# Searching over pressure for a target density in YSe (rock salt)

Using SevenNet-0 in SevenNet, I searched for the pressure that brings the density of YSe (rock salt) to 5.877 g/cm³, within 0.010 g/cm³. The settings are limited to 0, 1.5, 3 and 4.5 GPa, so any run has to use one of them.

My first run was at 0 GPa. It gave 5.772 g/cm³. At this point the result was too low. It is known that pressure raises the density, and that told me which side to search on. The next setting was 1.5 GPa, with a result of 5.870 g/cm³. Since this lies within the tolerance, no further runs were needed. The search took two runs in total.